Calculations with PBE in Quantum ESPRESSO are used to find the thickness of a film with (010) faces that gives FeCo (P2_1/m) a mean nearest-neighbour distance of 2.4086 Å, with a tolerance of 0.0020 Å. Runs are available at 4, 8, 12 and 16 Å and at no intermediate or further settings.

A first run at 16 Å results in 2.4133 Å. With the first run at the edge of the range giving too high a value, the search could only move in one direction. 8 Å was therefore used next and gave 2.3977 Å. Since the target is between the values at 8 Å and 16 Å, 12 Å is chosen next. The result is 2.4088 Å. Since this is close enough to 2.4086 Å, the search is complete.

The table below lists all runs described above in the order in which they were carried out.

| thickness (Å) | mean nearest-neighbour distance (Å) |
|---|---|
| 16 | 2.4133 |
| 8 | 2.3977 |
| 12 | 2.4088 |